The task is to find the biaxial strain in the (0001) plane at which GaIn3O6 (R3) has a density of 6.94 g/cm³, to within 0.01 g/cm³, using calculations with MACE-MPA-0 in MACE 0.3.16. The calculations in this exercise can only be run at the following settings: -1, 0, +1 and +2 %.

A first run at 0 % gives a value of 6.87 g/cm³. Since the value is too low and stretching a crystal usually lowers its density, there is no need to test settings on the other side. The next run, at −1 %, produces 6.94 g/cm³. Since the value now falls within the tolerance, no further runs are needed, and the search finishes after two runs.